## Finding the pressure that gives ZrHf2SnO8 (Cmmm) a prescribed lattice parameter c

The question to be answered is at which pressure the lattice parameter c of ZrHf2SnO8 (Cmmm) reaches 6.457 Å, within 0.002 Å. It is answered by calculations with PET-OMat-S in UPET 0.3.1. Calculations can be carried out at the following settings only: 0, 1.5, 3 and 6 GPa.

A starting value of 6.477 Å is obtained at 0 GPa. It is known that pressure usually shortens the lattice parameters. With the current value too high, the setting is therefore moved to 3 GPa, and 6.458 Å is obtained. This value is accepted, as it lies within the tolerance of the target.